Finding a target minimum direct gap among crystals that contain indium

Among 11 crystals that contain indium, we look for one that reaches a minimum direct gap of 1.8 eV, within 0.1 eV, calculating each candidate with HSE06@PBE in GPAW 26.7.0. The crystal structures come from an earlier relaxation with PBEsol. The following table shows the mean atomic mass, known in advance for every candidate.

```
candidate         mean atomic mass (u)
InAlN2 (C2)                       42.5
NaInGeF6 (F-43m)                  36.0
AlGa4InN6 (P3m1)                  42.1
AlInSe3 (C2/m)                    75.7
Al3In3As2P4 (Cm)                  58.3
InAlN2 (P4/mmm)                   42.5
InAlSb2 (Pmn2_1)                  96.3
InP (wurtzite)                    72.9
Ca3In2As4 (Pnnm)                  72.2
In2Se3 (P6_1)                     93.3
Ga3In5Te8 (C2)                   112.8
```

Among crystals that contain indium, a higher mean atomic mass mostly goes with a smaller minimum direct gap, as earlier results show. The search uses this to choose its candidates.

Starting with Ga3In5Te8, we find a minimum direct gap of 0.7 eV. The result lies below the target. We therefore turn to In2Se3, whose mean atomic mass of 93.3 u is lower, and obtain 1.8 eV. So the search ends here, with the crystal it looks for.